**Screening crystals of space group I-4m2 by band gap**

Which of 11 crystals of space group I-4m2 has a band gap of 3.48 eV, within 0.10 eV? We calculate the band gap for one candidate at a time with HSE03 in VASP. We took the crystal structures as relaxed beforehand with r2SCAN.

For every candidate we already know the mean atomic mass, given in the following table.

```
candidate   mean atomic mass (u)
AlIn2Bi2P                    118
Hg5TeSe2S2                   135
Ga3Sb2As                      88
LaNbSi2O8                     35
AlIn2As2N                     70
Pb5TeSe2S2                   139
In2BBi2P                     115
MgScSe2I                      71
Al2Ga3As5                     64
LaNbSiGeO8                    38
AlSb2As2N                     72
```

For crystals of space group I-4m2, earlier results suggest that the band gap is mostly smaller where the mean atomic mass is higher. We let this guide the search.

1. Starting with Ga3Sb2As, we get 0.54 eV.
2. Too low, so we move to a lower mean atomic mass and try LaNbSi2O8 (35 u). Its result is 3.43 eV.

This is the crystal we were looking for, and the search ends here.